## Searching crystals of space group R32 for a target formation energy

The target is a formation energy of -0.5675 eV/atom, within 0.1000 eV/atom, and the candidates are 9 crystals of space group R32. Calculations with PBEsol in the unnamed code are run for one candidate after another.

For each candidate, the mean nearest-neighbour distance is already known from previous calculations and is listed below.

| candidate | mean nearest-neighbour distance (Å) |
|---|---|
| CaSc2NbO6 | 1.9854 |
| LaSc2BiO6 | 2.1274 |
| CuSnO3 | 2.0293 |
| TaAl5 | 2.7384 |
| BaSc2NbO6 | 2.0162 |
| Pd6Te5Se | 2.7299 |
| MgSc2NbO6 | 1.9406 |
| SrHfTi2O6 | 2.0116 |
| SrSc2NbO6 | 2.0010 |

Earlier results for crystals of space group R32 show that those with a larger mean nearest-neighbour distance mostly have a higher formation energy. The next candidate is chosen with this in mind.

The search begins with CaSc2NbO6, which gives -2.9793 eV/atom. To bring the value up, the next candidate should have a larger mean nearest-neighbour distance. The choice is Pd6Te5Se, at 2.7299 Å, which gives -0.3567 eV/atom. The last result exceeds the target, so LaSc2BiO6 is calculated next, with a smaller mean nearest-neighbour distance of 2.1274 Å. It gives -2.9706 eV/atom. At this point the workflow stops. The rule used to choose candidates, together with the results gathered, places the wanted mean nearest-neighbour distance between 2.1274 Å and 2.7299 Å. None of the candidates not yet computed has a value in that interval, so no further run is started. The nearest result was that of Pd6Te5Se, -0.3567 eV/atom.